**Screening crystals that contain tin by minimum direct gap**

Task: pick out, from 14 crystals that contain tin, one with a minimum direct gap of 1.541 eV (within 0.100 eV). The minimum direct gap comes from r2SCAN+rVV10 runs in VASP 6.6.1, one crystal per run. The geometries come from an earlier relaxation with PBEsol. The known values of mean atomic mass for the candidates are as follows.

| candidate | mean atomic mass (u) |
|---|---|
| SnSiO4 (I4_1md) | 35.1 |
| SiGeSn2O8 (I-4) | 38.8 |
| CaTi2SnO6 (Pmm2) | 35.1 |
| Zn2SnO3 (Cm) | 49.6 |
| Ge3Sn3N8 (R3) | 49.0 |
| Si3SnO8 (C2) | 27.6 |
| Cd4SnS6 (Cc) | 69.2 |
| SiGe4Sn (C2) | 72.9 |
| SrSn2PbO6 (I-42m) | 62.8 |
| SnC3O8 (C2) | 23.6 |
| MnSnO3 (R-3) | 44.3 |
| BaTiSnPbO6 (I-4) | 60.7 |
| Zr2HfSnO8 (P-4m2) | 50.6 |
| ZrSnS4 (I-4) | 56.4 |

Among crystals that contain tin, a higher mean atomic mass mostly goes with a smaller minimum direct gap. We use this to choose the next candidate.

SrSn2PbO6 comes first. Its minimum direct gap is 2.699 eV.

A higher mean atomic mass should bring the value down. So we try SiGe4Sn, at 72.9 u. The result is 0.728 eV.

Drawing a straight line through the last two results suggests a mean atomic mass of about 68.7 u. Next is Cd4SnS6, which comes nearest with 69.2 u. It returns 1.608 eV.

Cd4SnS6 gives 1.608 eV, which meets the target of 1.541 eV. That took three runs.